Which of 10 gallium vacancies in crystals that contain phosphorus has a defect formation energy of 1.349 eV, within 0.050 eV? Candidates are calculated one at a time with PET-OMat-S+D3(BJ) in UPET. We list the outward shift of the neighbours of the candidates in the table below. The values are taken from earlier calculations.

| candidate | crystal structure | defect | mean outward shift of neighbours (Å) |
|---|---|---|---|
| GaAlP2 | Cm | Ga vacancy (site 2 of 2), cell of 31 atoms | -0.091 |
| Ga5SbAsP3 | R3m | Ga vacancy (site 5 of 5), cell of 29 atoms | -0.516 |
| AlGa2In2P5 | R3m | Ga vacancy (site 1 of 2), cell of 29 atoms | -0.211 |
| AlGaInP3 | C2 | Ga vacancy (site 1 of 2), cell of 35 atoms | -0.314 |
| Ga5As4P | R3m | Ga vacancy (site 2 of 5), cell of 29 atoms | -0.281 |
| Ga2In3As2P3 | R3m | Ga vacancy (next to 3 As and 1 P), cell of 29 atoms | -0.196 |
| Ga3InP4 | R3m | Ga vacancy (site 3 of 3), cell of 31 atoms | -0.130 |
| Ga3As2P | P3m1 | Ga vacancy (next to 1 As and 3 P), +0.5% biaxial strain in the (0001) plane, cell of 23 atoms | -0.146 |
| Al3Ga3AsP5 | P3m1 | Ga vacancy (site 3 of 3), cell of 35 atoms | -0.204 |
| Al3Ga2As2P3 | Cm | Ga vacancy (next to 2 As and 2 P), cell of 29 atoms | -0.247 |

Earlier results are available for gallium vacancies in crystals that contain phosphorus. They show that the defect formation energy mostly rises with the outward shift of the neighbours, so a larger outward shift of the neighbours points to a higher defect formation energy. This guides the selection.

The first calculation, for the Ga vacancy in Ga2In3As2P3, gives 3.506 eV. Since the value is too high, the Ga vacancy in Ga5SbAsP3 is taken next for its smaller outward shift of the neighbours of -0.516 Å. The result is 1.335 eV. This crystal is the one that was sought. Its value matches the target of 1.349 eV within the tolerance.